### What strain along [100] under uniaxial stress gives CoW2B2 (Immm) the mean nearest-neighbour distance we want?

The aim is to find the strain along [100] under uniaxial stress that gives CoW2B2 (Immm) a mean nearest-neighbour distance of 2.0987 Å, within 0.0005 Å. This is worked out with a series of calculations using PBEsol in VASP 6.6.1. The choice is limited to the settings that can actually be calculated, namely -1, -0.5, 0, +0.5 and +1 %.

We start at 0 % and get 2.0929 Å. With the current value too low, we can use a simple physical fact. Stretching a crystal usually moves its atoms apart. Following this, the search moves to +1 % and obtains 2.0984 Å. That is close enough, and the search ends.